A target maximum zone-centre phonon frequency without LO shift among crystals of space group P-4m2

We're looking through 13 crystals of space group P-4m2 for a maximum zone-centre phonon frequency without LO shift of 422.6 cm⁻¹, with a tolerance of 20.0 cm⁻¹. The maximum zone-centre phonon frequency without LO shift of each candidate is calculated with LDA in GPAW as we go.

Here is the volume per atom for every candidate, taken from earlier calculations:

| candidate | volume per atom (Å³) |
|---|---|
| GeSiC2 | 10.950 |
| Cd2SeS | 25.314 |
| CsMgAgSe2 | 29.092 |
| Ga2SbAs | 24.935 |
| SiGe2Sn | 24.026 |
| NbSiC2 | 11.969 |
| AlInP2 | 22.201 |
| GaInSb2 | 30.317 |
| ZrHfO4 | 10.632 |
| ZnBeS2 | 16.093 |
| HgCdSe2 | 27.496 |
| HfSiC2 | 12.698 |
| ZnCdTe2 | 29.517 |

Earlier results for crystals of space group P-4m2 show that those with a larger volume per atom mostly have a lower maximum zone-centre phonon frequency without LO shift, so we use that to choose. First up is Ga2SbAs, at 245.8 cm⁻¹. Below the target. Next is AlInP2, whose volume per atom is smaller at 22.201 Å³, giving 421.2 cm⁻¹. So the search is over, since this crystal is the one being looked for.